Which of the crystals of two elements has the wanted Fermi velocity

I search 11 crystals of two elements for a Fermi velocity of 10.6 ×10⁵ m/s, allowing 0.3 ×10⁵ m/s. One candidate at a time, I compute the Fermi velocity with PW91 in GPAW. I took the crystal structures from earlier relaxations with r2SCAN.

Below is the mean atomic mass of every candidate, known before the search.

| candidate | mean atomic mass (u) |
|---|---|
| MoGe2 (I4/mmm) | 80.40 |
| Ta3Cu (Cu3Au type) | 151.60 |
| Zr3Cu (Cu3Au type) | 84.30 |
| WB (Cmcm) | 97.33 |
| MoAs (I4_1md) | 85.44 |
| AlAg (Cmmm) | 67.43 |
| MoN (rock salt) | 54.98 |
| LiAg (Cmcm) | 57.41 |
| MoN (WC type) | 54.98 |
| YAg (Cmcm) | 98.39 |
| MgAg (Cmcm) | 66.09 |

I choose using a trend from earlier results for crystals of two elements: where the mean atomic mass is higher, the Fermi velocity is mostly lower.

1. I start with MgAg, whose Fermi velocity comes out as 11.5 ×10⁵ m/s.
2. The value is too high, so the next candidate is MoGe2, with a higher mean atomic mass of 80.40 u. It yields 3.9 ×10⁵ m/s.
3. I draw a straight line through the last two results. It meets the target at a mean atomic mass near 67.78 u, so I take AlAg, with 67.43 u, and get 10.6 ×10⁵ m/s.

This is the crystal I was looking for, found after three runs.